**Finding the pressure that gives Y2PTe2S (P-3m1) the wanted density of states near the Fermi level**

For Y2PTe2S (P-3m1), we want the pressure at which its density of states near the Fermi level equals 1.004 states/eV per atom within 0.010 states/eV per atom. Runs with r2SCAN in GPAW settle this. The settings available for the runs were 0, 2, 4 and 8 GPa, and no others.

The first run, at 8 GPa, gives 0.742 states/eV per atom. Our first run used the outermost setting there is, and the value it gave is too low. That leaves just one side to explore, so we move on to 4 GPa, which yields 0.845 states/eV per atom. Going by a straight line through the last two runs, the target lies at about −2.2 GPa. So the next run is at 0 GPa, the nearest possible setting, which gives 1.004 states/eV per atom. Since the result now agrees with the target within the tolerance, no further runs are needed.